Selecting from crystals that contain nickel by density

This example searches 11 crystals that contain nickel for a density of 4.9 g/cm³, within 0.1 g/cm³. Using the unnamed code with r2SCAN, we calculate the candidates one by one. The following table lists the candidates together with their mean atomic mass, which is already known.

```
candidate    structure  mean atomic mass (u)
Ni2Si             Pnma                    48
Ni2Si         P6_3/mmc                    48
AlNi              Cmmm                    43
NiGe       zinc blende                    66
NiGe             Fd-3m                    66
NiBi         NiAs type                   134
NiGe              R-3m                    66
AlNi       zinc blende                    43
NiSi2         fluorite                    38
NiGe         CsCl type                    66
NiSi         rock salt                    43
```

In earlier results for crystals that contain nickel, the mean atomic mass and the density have mostly risen together, so that a higher mean atomic mass usually means a higher density. We follow this pattern when choosing the next candidate.

The search starts with NiSi, which gives 5.5 g/cm³.

Too high. NiSi2, with a lower mean atomic mass of 38 u, comes next. It yields 4.9 g/cm³.

That is close enough to 4.9 g/cm³, and the search ends with this crystal.